We search 12 crystals of space group P-3m1 that contain iodine for one with a formation energy of −0.9291 eV/atom. A deviation of up to 0.0100 eV/atom is accepted. Each candidate is calculated in turn with r2SCAN in VASP. We already have the volume per atom of each candidate from earlier calculations. The values are as follows.

```
candidate   volume per atom (Å³)
Cs2V2I3Br3                37.136
Rb2AgI3                   41.537
Cs3Sb2I9                  47.349
KTlI2                     44.454
Cs3SnPb2I9                49.982
K2AgI3                    38.233
KAgI2                     35.512
Na2AgI3                   31.809
Li6I3N                    19.886
Cs3As2I9                  43.689
Cs3Sn2PbI9                49.069
Sc3C2I                    17.128
```

We use a rule from earlier results for crystals of space group P-3m1 that contain iodine. In these crystals, the formation energy mostly falls as the volume per atom rises. So a larger volume per atom points to a lower formation energy.

First, KAgI2 is calculated. Its formation energy is −1.0634 eV/atom. The result is too low. The search moves to a smaller volume per atom. The next candidate is Na2AgI3, at 31.809 Å³. It yields −1.1872 eV/atom. The result for Na2AgI3 is further from the target than before. This runs against the rule of thumb. Other factors besides the volume per atom play a part. The search continues. Since the result is too low, the next candidate has a smaller volume per atom. It is Sc3C2I, whose volume per atom is 17.128 Å³. The calculation gives −0.9233 eV/atom. This crystal meets the target within the tolerance. No further candidates are needed.